The hunt for a set shear modulus among crystals of space group Pmm2 that contain antimony

Which of 10 crystals of space group Pmm2 that contain antimony has a shear modulus of 14.88 GPa, within 0.70 GPa? Calculations with SevenNet-l3i5 in SevenNet, one candidate at a time, can find out.

For every candidate, the formation energy is known from previous calculations:

| candidate | formation energy (eV/atom) |
|---|---|
| In4SbAsP2 | -0.1963 |
| Al3BSb2As2 | -0.0803 |
| In2Ni6BiSb | -0.0421 |
| Pt4PbBi2Sb | -0.3188 |
| Al3GaSb2As2 | -0.2822 |
| In3Sb2P | -0.1445 |
| Al4SbAsP2 | -0.4476 |
| Hf3Ta3Sb2 | -0.1857 |
| Cu3Pt3SnSb | -0.1835 |
| AlGaIn2Sb4 | -0.1320 |

Among crystals of space group Pmm2 that contain antimony, a higher formation energy has mostly gone together with a lower shear modulus in earlier results, and that pattern guides the search.

1. Starting with In3Sb2P, the calculation gives 17.46 GPa.
2. Too high, then. Next is AlGaIn2Sb4, whose formation energy of -0.1320 eV/atom is higher, and it yields 14.83 GPa.

This crystal fits, and the search ends here.